# Which of the films that contain selenium has the wanted ionisation energy

The task is to find a crystal with an ionisation energy of 5.58 eV, within 0.05 eV, among 12 films that contain selenium. Each candidate is calculated separately with PBEsol in SIESTA. The calculations start from structures relaxed with another method, PBE.

The following table gives the band gap of the candidates. The values come from earlier calculations.

```
candidate          crystal structure    film  band gap (eV)
CoSe2(001)                      Pa-3   5.8 Å          0.241
Pb3Se2S(11-20)                 P-3m1   8.7 Å          1.224
PbSeO3(001)                   P2_1/m  19.2 Å          2.917
SnPb4Se3S2(11-20)               R-3m   4.3 Å          1.442
GeSn2Te2Se(11-20)               P3m1   8.7 Å          0.768
Ge2SnTe2Se(11-20)               P3m1   6.3 Å          0.659
Ag2Se(001)                P2_12_12_1   3.8 Å          0.703
ZnCdSeS(11-20)                  P3m1   8.2 Å          1.964
Mg4TeSe3(11-20)                  R3m   8.7 Å          2.403
Zn4CdSeS4(11-20)                 R3m   3.9 Å          2.947
MgZn4Te4Se(100)                 Imm2   4.4 Å          2.200
Zn2Cd3Se3S2(010)                  Cm   4.2 Å          2.423
```

Among films that contain selenium, a larger band gap has mostly gone with a higher ionisation energy in earlier results. The search uses this to choose among the candidates. For Ag2Se(001), the first candidate, the calculation yields 4.67 eV. The value lies below the target. A larger band gap is called for, and MgZn4Te4Se(100), at 2.200 eV, gives 5.49 eV. The straight line through the previous two results points to a band gap of about 2.364 eV. The nearest candidate left is Mg4TeSe3(11-20), whose band gap is 2.403 eV. The result is 5.75 eV. The search ends without a match. On the results so far and the rule that guided the search, the wanted crystal should have a band gap between 2.200 eV and 2.403 eV. None of the untried candidates lies in that range. The closest result was that of MgZn4Te4Se(100), at 5.49 eV.